At what biaxial strain in the (001) plane does the volume per atom of SnSiO4 (P2) come to 16.22 Å³? A result within 0.06 Å³ is accepted, and each run is made with rigid-ion Morse in LAMMPS. It is assumed that runs are possible at -1, 0, +1 and +2 % and at no other settings.

The search is begun at 0 %, where 16.03 Å³ is found. The next setting is fixed by the observation that stretching a crystal usually gives it more volume. As the present value is too low, the run is made at +1 %. It gives 16.34 Å³. No setting meets the tolerance. The neighbouring settings 0 % and +1 % give results on either side of 16.22 Å³, and the nearer of them, from +1 %, is 16.34 Å³. Linear interpolation between the two places the target at about +0.6 %.